# Finding the pressure that gives LaCd (CsCl type) its target mean nearest-neighbour distance

We want the pressure at which the mean nearest-neighbour distance of LaCd (CsCl type) comes to 3.307 Å, give or take 0.003 Å. Calculations with PBEsol in CP2K should tell us. The settings available for runs are 0, 1, 2 and 3 GPa, and only those.

Our first run is at 0 GPa. It comes out at 3.365 Å.
So far the result is too high. We know that pressure usually brings the atoms closer together, so that points to 2 GPa as the next setting. It gives 3.324 Å.
A straight line through the last two runs reaches the target at about 2.8 GPa. The nearest available setting is 3 GPa, which gives 3.305 Å.
The search ends here, since this is within the tolerance. Total: three runs.